## Crystals that contain tantalum with a given effective electron mass

The search seeks, among 17 crystals that contain tantalum, one with an effective electron mass of 1.325 mₑ to within 0.070 mₑ, calculating each candidate in turn with PBEsol in SIESTA 5.4.2.

From earlier calculations, the candidates have the following minimum direct gaps.

<table>
<tr><th>candidate</th><th>minimum direct gap (eV)</th></tr>
<tr><td>Mg4Ta2S9 (P-3c1)</td><td>0.965</td></tr>
<tr><td>Cs2TaNbO6 (Fm-3m)</td><td>1.469</td></tr>
<tr><td>Ca2TaBiO6 (Pmm2)</td><td>1.947</td></tr>
<tr><td>TaAg3Te2Se2 (Cmm2)</td><td>1.761</td></tr>
<tr><td>Sr2TaBiO6 (I4/m)</td><td>2.654</td></tr>
<tr><td>YTaO4 (P4/nbm)</td><td>4.168</td></tr>
<tr><td>Na3TaNb2O9 (Cm)</td><td>2.252</td></tr>
<tr><td>TaNbAg2O6 (R-3)</td><td>1.453</td></tr>
<tr><td>ScTaPb2O6 (Amm2)</td><td>2.581</td></tr>
<tr><td>Ta2AgBiO7 (P4/mmm)</td><td>2.042</td></tr>
<tr><td>Li3TaNb2O9 (Cm)</td><td>2.840</td></tr>
<tr><td>TaNbH2O6 (R3)</td><td>2.742</td></tr>
<tr><td>TaFeSb (half-Heusler)</td><td>1.438</td></tr>
<tr><td>LaYTa2O8 (P2)</td><td>4.110</td></tr>
<tr><td>ScTaSi2O8 (I-4m2)</td><td>3.875</td></tr>
<tr><td>ScTaO4 (Pnc2)</td><td>3.515</td></tr>
<tr><td>Ca2TaAlO6 (P4/mmm)</td><td>2.234</td></tr>
</table>

The choice is guided by earlier results for crystals that contain tantalum, in which the effective electron mass is mostly larger where the minimum direct gap is larger. Calculation begins with Sr2TaBiO6, whose effective electron mass is 0.549 mₑ. Too low, so the search turns to a larger minimum direct gap, choosing ScTaSi2O8 (3.875 eV), which gives 1.587 mₑ. From the last two results, a linear estimate gives a minimum direct gap of about 3.567 eV. The closest candidate left is ScTaO4 (3.515 eV), which gives 1.348 mₑ. The search ends with ScTaO4, whose value of 1.348 mₑ meets the target.